The search looks among 13 crystals of space group Cmm2 for one with a formation energy of -1.23 eV/atom, to within 0.10 eV/atom. Candidates are calculated one after the other with MACE-MPA-0 in MACE. Earlier calculations give the mean nearest-neighbour distance of each candidate, as listed below.

\begin{tabular}{lr}
\hline
candidate & mean nearest-neighbour distance (Å) \\
\hline
ZrHf2SiO8 & 1.94 \\
ZrCoNi5Si6 & 2.38 \\
Ba2SrTi3O9 & 2.09 \\
Cu2Ag2SO & 1.99 \\
Ni3Pt5 & 2.63 \\
Zr2Ta5NbSi4 & 2.65 \\
Al4CoCu2Ir & 2.52 \\
AlIn3As2P2 & 2.50 \\
ZrSi2GeO8 & 1.83 \\
Al7CoCu4Ir4 & 2.55 \\
CdHg3Te2S2 & 2.68 \\
ZrNb2Pb3O9 & 2.11 \\
TiSiSn2O8 & 1.90 \\
\hline
\end{tabular}

Earlier results for crystals of space group Cmm2 show that those with a larger mean nearest-neighbour distance mostly have a higher formation energy. This guides the choice of the next candidate. Starting with CdHg3Te2S2, the formation energy comes out at -0.24 eV/atom. To bring the value down, a crystal with a smaller mean nearest-neighbour distance is chosen: ZrCoNi5Si6, at 2.38 Å. It gives -0.58 eV/atom. The result is above the target. The next candidate, ZrNb2Pb3O9, has a smaller mean nearest-neighbour distance of 2.11 Å and gives -2.24 eV/atom. The search ended without a match. Judging by the results so far and the rule that guided the search, the wanted crystal should have a mean nearest-neighbour distance between 2.11 Å and 2.38 Å, but none of the untried candidates falls in that range. The closest result was that of ZrCoNi5Si6, at -0.58 eV/atom.